**Share of O replaced by S needed for a given mean nearest-neighbour distance in NbO2 (Cm)**

Which share of O replaced by S gives NbO2 (Cm) a mean nearest-neighbour distance of 2.003 Å, within 0.020 Å? Runs with r2SCAN+D3(BJ) in the unnamed code settle it. Runs are possible only at the following settings: 0, 25, 50, 75 and 100 %.

A run at 75 % yields 2.264 Å.

Too high. One point gives no direction, so the next run is at 25 %, with 2.108 Å.

Still short of the target after a step in the right direction. At 0 % the result is 2.012 Å.

That result is close enough to 2.003 Å. The search stops after three runs.